Here is the search for a formation energy of -0.6117 eV/atom, within 0.0400 eV/atom, among 14 crystals that contain tungsten. Each candidate was calculated in turn with PBE+D3(BJ) in VASP 6.6.1.

The table below collects the volume per atom of the candidates from earlier calculations.

| candidate | volume per atom (Å³) |
|---|---|
| ZrWTe4 (P2_1/m) | 26.58 |
| VW3Te2Se6 (Pmm2) | 20.69 |
| WMoSe4 (Cc) | 19.80 |
| ReW3Se8 (Pmm2) | 19.76 |
| TiWMo2S8 (Pm) | 17.72 |
| ReW3Se2S6 (P3m1) | 17.97 |
| W3MoTe4S4 (Pm) | 21.32 |
| WS3 (ReO3 type) | 25.13 |
| WS2 (P6_3/mmc) | 17.41 |
| NbW3Se6S2 (Pm) | 19.48 |
| NbWS4 (P-3m1) | 17.99 |
| VWSe4 (P-6m2) | 19.57 |
| Nb3WS8 (Imm2) | 18.41 |
| W3SnTe3Se5 (Pm) | 23.26 |

Earlier results for crystals that contain tungsten show that those with a larger volume per atom mostly have a higher formation energy as well, so I used that to guide the choice. Starting with W3MoTe4S4, I got a formation energy of -0.3905 eV/atom. With the result too high, NbW3Se6S2 came next because of its smaller volume per atom (19.48 Å³). It gave -0.7074 eV/atom. The last two results, joined by a straight line, point to a volume per atom of about 20.04 Å³. Among those left, WMoSe4 is closest with 19.80 Å³. Its result was -0.6164 eV/atom. This one fits, and the search ended after three runs.